Tuning the mean nearest-neighbour distance of Rh (fcc) by varying the pressure

To find the pressure at which Rh (fcc) has a mean nearest-neighbour distance of 2.6599 Å (within 0.0020 Å), I ran r2SCAN calculations in the unnamed code. Only 0, 5, 10 and 15 GPa are available as settings for the runs.

A first calculation at 0 GPa returns 2.6879 Å.

So far the value is too high. The next setting follows from the fact that pressure usually brings the atoms closer together, which points to 10 GPa. Its result is 2.6587 Å.

That meets the target within the tolerance, and the search ends there.

An interpolation between the runs puts the exact value of 2.6599 Å at roughly 9.59 GPa.